This entry seeks the pressure at which Zr4Ru2N (Fd-3m) has a volume per atom of 15.2 Å³. A deviation of 0.1 Å³ is accepted. The runs use PET-OMat-S+D3(BJ) in UPET 0.3.1. The permitted settings are 0, 4, 8 and 16 GPa. Runs at other settings are not possible.

At 0 GPa the result is 16.5 Å³. The value so far is too high. It is known that pressure lowers the volume per atom. The next setting is chosen on the side this points to. That setting is 4 GPa. It gives 16.1 Å³. A straight line through the last two runs reaches the target at about 13.0 GPa. The nearest available setting is 16 GPa. It gives 15.2 Å³. The tolerance is met. The search is complete after three runs.

The runs are summarized below. The rows follow the sequence of calculations.

```
pressure (GPa)  volume per atom (Å³)
0                               16.5
4                               16.1
16                              15.2
```